The ionisation energy of films that contain sulfur and a search for a chosen value

The question here was which of the 11 films that contain sulfur reaches an ionisation energy of 7.20 eV to within 0.05 eV. I used HSE06@PBE in GPAW 26.7.0 and calculated the candidates one after the other. All structures were taken from an earlier relaxation with PBEsol. The table below lists the band gap of each candidate, taken from earlier calculations.

| candidate | crystal structure | film | band gap (eV) |
|---|---|---|---|
| LiInS2(11-20) | R3m | 3.8 Å | 4.00 |
| Na3PSeS3(001) | – | 14 Å, Se at the surface | 3.23 |
| Zn2Cd2SeS3(11-20) | – | 8 Å, Se at the surface | 3.13 |
| In2SeS(100) | Pmn2_1 | 6.1 Å | 1.28 |
| MgCd2S3(11-20) | P3m1 | 8.2 Å | 3.10 |
| Li2In2SeS3(11-20) | – | 8 Å, Se at the surface | 3.33 |
| MgZnS2(11-20) | R3m | 3.9 Å | 4.27 |
| Cd2SeS(010) | Pmc2_1 | 21.9 Å | 1.79 |
| SrSO3(010) | P2_1/m | 13.1 Å | 5.43 |
| Mg2ZnS3(11-20) | P-3m1 | 3.6 Å | 3.00 |
| CaPbTeS(11-20) | – | 9 Å, S at the surface | 2.09 |

Earlier results for films that contain sulfur show that those with a larger band gap mostly have a higher ionisation energy. I used this to guide my choice.

1. I started with LiInS2(11-20), which gave 7.08 eV.
2. Because the result was too low, I looked for a larger band gap and chose MgZnS2(11-20) at 4.27 eV. I got 7.21 eV.

That meets the target of 7.20 eV within the tolerance, so this is the crystal I wanted, found after two runs.